For W3MoSe8 (Imm2), we look for the biaxial strain in the (001) plane at which the volume per atom comes to 19.835 Å³, allowing a deviation of 0.030 Å³. Each run uses PBE+D3(BJ) in VASP. Calculations are available only at the following settings: -1, -0.5, 0, +0.5 and +1 %.

To start, we try +1 %, which gives 20.183 Å³. Recall that stretching a crystal usually gives it more volume. The value so far being too high, the next run takes 0 %, and the result is 19.836 Å³. This is within the tolerance, so the search ends.